We looked for the share of Ga replaced by Sc that brings the density of Al2Ga3InN6 (Cm) to 4.072 g/cm³, with a tolerance of 0.060 g/cm³, using PBE in the unnamed plane-wave code. Our choice was restricted to the settings we could actually run, which were 0, 33.3, 66.7 and 100 %.

At 33.3 %, the result is 4.859 g/cm³. Since this is too high and we do not yet know which way the value changes, we also ran 100 %, which gives 4.041 g/cm³. We stopped here, since this result is within the tolerance. In total the search took two runs.